VB2 (P6/mmm): the pressure required for a given Drude plasma energy

The question was at which pressure the Drude plasma energy of VB2 (P6/mmm) reaches 6.39 eV, within 0.02 eV. It was answered by calculations with PBEsol in the unnamed plane-wave code. The settings at which runs are possible are limited to 0, 5, 10 and 15 GPa.

A value of 6.17 eV was obtained from the first run, at 0 GPa.
Since the first run already used an extreme setting and its value came out too low, the search could only continue in one direction. The next run was made at 10 GPa, which gave 6.36 eV.
The step brought the value closer, but not close enough, so 15 GPa was tried next, further in the same direction. It gave 6.44 eV.
The search ended without a suitable setting. The results for 10 GPa and 15 GPa, which are neighbours among the available settings, enclose the target of 6.39 eV, yet both lie outside the tolerance. 10 GPa comes closest, at 6.36 eV, and linear interpolation between the two gives about 11.9 GPa for the target.